We look for the share of Bi replaced by As that brings the lattice parameter b of Bi3SbTe3Se3 (single layer) to 6.9484 Å, allowing a tolerance of 0.0300 Å. The calculations use SevenNet-0+D3(BJ) in SevenNet. Since calculations could be done at 0, 33.3, 66.7 and 100 % only, the question must be answered among these values.

The search opens with a run at 0 %, which gives 7.2763 Å.

Starting from the end of the range gave a value that was too high. That leaves settings on one side only. With 66.7 % the result is 6.9424 Å. This lies within the tolerance, so 6.9484 Å counts as reached after two runs in total.